To settle which thickness of a film with (010) faces yields a minimum direct gap of 1.913 eV for Zn4Te2SeS (Cm), within 0.010 eV, a series of PBE calculations was run in GPAW. Runs are available at 4.2, 6.3, 8.3 and 10.4 Å and at no other settings.

The search begins at 8.3 Å, where the result is 1.879 eV. Since the value is too low and the direction is not yet known, a second run is made at 10.4 Å. It yields 1.749 eV. The step took the value further from the target. Trying the other side, at 6.3 Å, gives 1.910 eV. This is within the tolerance of the target value, so no further runs are needed.